To find the strain along [100] under uniaxial stress for which the density of HfTi (Pmm2) equals 9.83 g/cm³ within 0.01 g/cm³, we run a series of PBEsol calculations in GPAW. The choice is restricted to the settings -1, 0, +1 and +2 %, since runs are possible at these values only.

A first calculation at +2 % yields 9.72 g/cm³. So far the value is too low. Since stretching a crystal usually lowers its density, the next run moves to the side that this points to, with +1 %, and gives 9.77 g/cm³.

A straight line through the last two runs reaches the target at about -0.2 %. The nearest available setting is 0 %, which gives 9.83 g/cm³. This is close enough to the target of 9.83 g/cm³, within the tolerance, and the search ends after three runs.